Among 9 films that contain tellurium, we looked for an electron affinity of 2.81 eV to within 0.04 eV, calculating one candidate at a time with HSE03 in VASP 6.6.1. All calculations started from structures that had been relaxed with r2SCAN. The table below lists the band gap of each candidate, taken from earlier calculations.

\begin{tabular}{lrrr}
\hline
candidate & crystal structure & film & band gap (eV) \\
\hline
SnPb4Te3S2(11-20) & R-3m & 4.4 Å & 1.643 \\
Cd2HgTeS2(11-20) & P3m1 & 4.3 Å & 2.483 \\
Hg2TeSe(11-20) & R3m & 4.6 Å & 1.720 \\
ScCuTe2(11-20) & P3m1 & 8.5 Å & 1.600 \\
Cd5Te4Se(100) & I-4m2 & 4.5 Å & 2.355 \\
YbTe(001) & rock salt & 6.2 Å & 2.497 \\
Ge4SnTe4Se(11-20) & R3m & 8.4 Å & 1.002 \\
SnPb4TeS4(11-20) & R3m & 4.2 Å & 1.747 \\
ZnHgTeSe(11-20) & P3m1 & 10.8 Å & 1.417 \\
\hline
\end{tabular}

Earlier results had shown that, for films that contain tellurium, the band gap and electron affinity mostly move in opposite directions, a larger band gap going with a smaller electron affinity. This informed the choice.

For Hg2TeSe(11-20), the first candidate, the result was 3.82 eV. Too high. The next candidate, YbTe(001), had a larger band gap of 2.497 eV and came out at 2.83 eV. So this was the crystal in question, found after two runs.